Using PBE in Quantum ESPRESSO, we calculate the longitudinal speed of sound of 9 crystals that contain zinc one by one until we find a longitudinal speed of sound of 4.586 km/s within 0.030 km/s.

Below is the mean atomic mass of each candidate, known before the search starts.

| candidate | structure | mean atomic mass (u) |
|---|---|---|
| Zn4TeSe3 | P-43m | 78 |
| Zn4TeSe2S | P3m1 | 72 |
| Zn3Te2Se | Imm2 | 88 |
| Mg3Zn2CdSe6 | P3m1 | 66 |
| Zn2TeSe | P3m1 | 84 |
| MgZn3Se4 | Pmm2 | 67 |
| Zn4Te3Se | P3m1 | 90 |
| ZnCd3O4 | P-43m | 58 |
| Mg2ZnCdS4 | I-42m | 44 |

Earlier results for crystals that contain zinc show that those with a higher mean atomic mass mostly have a lower longitudinal speed of sound. We use this to decide which candidate to try next. For Mg3Zn2CdSe6, the first crystal we calculate, the longitudinal speed of sound is 4.165 km/s. As the value falls short of the target, the next candidate is chosen with a lower mean atomic mass. This is ZnCd3O4 (58 u), which yields 4.585 km/s. The search ends here, since this is the crystal we wanted.